Finding the share of W replaced by Mo that gives WO3 (P4/ncc) a desired lattice parameter a

This section seeks the share of W replaced by Mo at which WO3 (P4/ncc) attains a lattice parameter a of 5.1681 Å, to within 0.0040 Å, using r2SCAN+rVV10 as implemented in the unnamed plane-wave code. Calculations are available only at 0, 25, 50, 75 and 100 %, so the answer can be given only in terms of these settings.

The search begins at 75 %, where the calculation yields 5.1319 Å. The result falls short of the target, and because one run gives no indication of direction, a second run at 100 % is needed. It returns 5.1111 Å. A linear estimate from the two latest runs gives about 31 % for the target, and the nearest available setting, 25 %, produces 5.1689 Å. The result is thus within the tolerance, which concludes the search after three runs.